### CdO (rock salt): determination of the share of Cd replaced by Mg required for a specified lattice parameter a

The aim is to establish, by PET-MAD-S 1.6 calculations in UPET, the share of Cd replaced by Mg at which the lattice parameter a of CdO (rock salt) equals 4.71 Å to within 0.03 Å. Calculations can only be run at the following settings: 0, 25, 50, 75 and 100 %.

At 100 % the result is 4.20 Å. Starting from an extreme setting produced a value that is too low, so every remaining candidate lies on the opposite side. Running 75 % next yields 4.39 Å. Drawing a straight line through the two most recent results puts the target near 33 %. At 25 %, the closest available setting, the result is 4.62 Å. On a linear estimate the target lies at roughly 5 %, so the next run was at 0 %. It gives 4.70 Å. This meets the target of 4.71 Å within tolerance. The search is complete after four runs.

The following table summarises every run, in the sequence in which each was made.

| share replaced (%) | a (Å) |
|---|---|
| 100 | 4.20 |
| 75 | 4.39 |
| 25 | 4.62 |
| 0 | 4.70 |